The question addressed here is at which thickness of a film with (110) faces the band gap of LiH (rock salt) comes to 3.09 eV, allowing a deviation of 0.02 eV. Calculations with PBE, run in ABINIT, are used to answer it. Calculations in this data set can be run only at 5.7, 8.5, 11.4 and 14.2 Å, and no intermediate settings are available.

The search begins at 5.7 Å, where the result is 3.35 eV. The search began at one end of the settings, where the result turned out too high. Only one direction was left open after that, and the following run, at 8.5 Å, gave 3.22 eV. That step moved toward the target without reaching it. Going further in the same direction, the run at 14.2 Å gives 3.01 eV. The target now lies between the results at 8.5 Å and 14.2 Å, so the next run is at 11.4 Å, between the two, and gives 3.08 eV. That result lies close enough to the target of 3.09 eV, and no further runs were needed.